Finding the biaxial strain in the (001) plane that gives SiO2 (I-42d) a chosen minimum direct gap

The question now is at which biaxial strain in the (001) plane the minimum direct gap of SiO2 (I-42d) reaches 6.026 eV, to within 0.020 eV. I answer it with PBE calculations in ABINIT. The geometries used here come from an earlier relaxation with r2SCAN, which is a different method. Runs are possible at -3, -1.5, 0, +1.5 and +3 %, and at no other settings.

At 0 % I obtain 5.891 eV. That is too low, and a single run does not tell me which way to go, so I try -1.5 % next. This gives 5.966 eV. A straight line through the last two runs reaches the target at about -2.7 %. The nearest setting available is -3 %, which gives 6.038 eV. The result lies within the tolerance of the target, so I am done after three runs.